Search over biaxial strain in the (100) plane for a chosen band gap of W4Se3S5 (Cm)

This search sought the biaxial strain in the (100) plane giving W4Se3S5 (Cm) a band gap of 0.576 eV, within 0.010 eV. All runs used PBE+D3(BJ) with VASP. Runs were possible only at 0, +1, +2 and +3 %.

At 0 %, the first run gave 0.836 eV. The search opened at an extreme setting. The value there exceeded the target, so the next run moved inward to +2 %, which yielded 0.734 eV. The direction was right, the step too small. The next run, at +3 %, gave 0.574 eV. The tolerance was met at this point, and the search for 0.576 eV was complete. An interpolation between the runs placed an exact value of 0.576 eV at about +2.99 %.